### Finding the biaxial strain in the (0001) plane that gives LaAl2Ge2 (P-3m1) a chosen strain normal to the plane

The task: find the biaxial strain in the (0001) plane at which LaAl2Ge2 (P-3m1) has a strain normal to the plane of −1.25 %, within 0.10 %. We calculate with PBEsol in the unnamed plane-wave code. We restrict the search to -1.5, -0.75, +0.75 and +1.5 %, since these are the only settings at which a run is possible.

The first run, at −1.5 %, gives 1.37 %. So far the result is too high. We know that a crystal that is stretched in a plane usually gets thinner across it. This points us to −0.75 %, and the run there gives 0.67 %. If we draw a straight line through the last two results, it hits the target near +1.31 %. At +1.5 %, the nearest setting, we obtain −1.30 %. The result matches −1.25 % within the tolerance, which ends the search.